The question is which biaxial strain in the (10-10) plane gives SiO2 (P6_222) a density of 2.47 g/cm³, within a tolerance of 0.01 g/cm³. Each step is a calculation with PBEsol, carried out in VASP 6.6.1. Runs are available at -3, -1.5, 0, +1.5 and +3 % and at no other settings.

The search begins at +3 %, where the result is 2.34 g/cm³.

So far the result is too low. Physics offers a guide here: stretching a crystal usually lowers its density. Following that hint, the next run uses +1.5 % and yields 2.37 g/cm³.

A straight line through the last two runs reaches the target at about -3.5 %. The nearest available setting is -3 %, which gives 2.47 g/cm³.

The result sits close enough to the target to count as a hit, and the search finishes after three runs.